The question is at which biaxial strain in the (110) plane the maximum zone-centre phonon frequency without LO shift of ZrSiS (P4/nmm) reaches 442.76 cm⁻¹, within 4.00 cm⁻¹. We answer it with PBEsol calculations in VASP 6.6.1. No settings other than -3, -2, -1 and 0 % can be used for a run.

The starting point is 0 %, with a result of 364.93 cm⁻¹.

Because the opening run was made at an extreme setting and already gave a value that is too low, the search can only move in one direction. We continue with -1 %, which yields 388.05 cm⁻¹.

A straight line through the two latest points gives about -3.4 %. We run the nearest available setting, -3 %, and get 441.97 cm⁻¹.

Since this value is within the tolerance, we stop here, after three runs.

The table below lists every run described above, in the order in which it was made.

| strain (%) | max. phonon at Γ, no LO shift (cm⁻¹) |
|---|---|
| 0 | 364.93 |
| -1 | 388.05 |
| -3 | 441.97 |